The search covers 15 crystals that contain carbon. Its aim is a minimum direct gap of 1.321 eV, within 0.100 eV. Each step is one calculation with PBEsol in VASP 6.6.1.

The following table shows the mean nearest-neighbour distance for each candidate. The values come from earlier calculations.

```
candidate          mean nearest-neighbour distance (Å)
Al3Ga5C6 (Pm)                                    1.985
Sc2CS (P3m1)                                     2.195
RbCaCO3F (P-6m2)                                 1.793
KPCO (R3m)                                       1.728
Ga4C3 (R-3m)                                     2.005
SiC7 (P3m1)                                      1.572
TiSi3C4 (R3m)                                    1.903
YScC3N6 (Cm)                                     1.413
Al5Ga5C6N2 (P3m1)                                1.946
CO2 (Fd-3m)                                      1.367
HfC5N8 (I-4)                                     1.394
LiBC (P6_3/mmc)                                  1.838
HfSi3C4 (P-4m2)                                  1.933
Ti2CO2 (I-4m2)                                   1.873
Si2CO6 (C2)                                      1.488
```

Earlier results for crystals that contain carbon show a trend. Those with a larger mean nearest-neighbour distance mostly have a smaller minimum direct gap. This guides the choice of candidate.

The calculation for YScC3N6 comes first. Its minimum direct gap is 2.233 eV. The target is lower. Hence SiC7 is tried, whose mean nearest-neighbour distance is larger at 1.572 Å. Its value is 3.047 eV. The step to SiC7 went the wrong way. The rule of thumb does not always hold. The mean nearest-neighbour distance is one factor among others. Since the value is too high, Ti2CO2 is chosen for its larger mean nearest-neighbour distance of 1.873 Å. Its result is 0.861 eV. The last two results, joined by a straight line, suggest a mean nearest-neighbour distance of about 1.810 Å. Among those left, RbCaCO3F (1.793 Å) is closest, and it gives 4.395 eV. The linear estimate from the last two results is a mean nearest-neighbour distance of roughly 1.863 Å. LiBC, with 1.838 Å, is the closest of those left, and its result is 1.340 eV. This crystal is the one that was looked for.